Searching crystals that contain titanium for a target volume per atom

We look for a volume per atom of 23.7 Å³, within 0.3 Å³, among 12 crystals that contain titanium. One crystal is calculated at a time. The method is SevenNet-l3i5+D3(BJ), and the program is SevenNet.

Below is the mean atomic mass of each candidate, known before the search.

| candidate | mean atomic mass (u) |
|---|---|
| TiSnSe4 (P3m1) | 80.4 |
| Ba2ZrTiO6 (P4/mmm) | 51.0 |
| Ba2TiPbO6 (Fm-3m) | 62.6 |
| BaSrTiSnO6 (P4mm) | 48.8 |
| BaTi2PbO6 (Imm2) | 53.6 |
| BaCaTi2O6 (P4/mmm) | 36.9 |
| PbTiO3 (Amm2) | 60.6 |
| TiSiC2 (P6_3mc) | 25.0 |
| Sr2TiBr2N2 (I4/mmm) | 58.7 |
| BaTiO3 (Amm2) | 46.6 |
| HfTi3O8 (Cm) | 37.5 |
| BaTi2PbO6 (Amm2) | 53.6 |

Among crystals that contain titanium, a higher mean atomic mass usually goes with a larger volume per atom. The search uses this to pick the next candidate.

For BaCaTi2O6, the first candidate, the volume per atom is 12.2 Å³. The last result is too low. A higher mean atomic mass should help, so TiSnSe4 (80.4 u) is calculated. It gives 23.6 Å³. This crystal reaches 23.7 Å³ within the tolerance. The search stops here.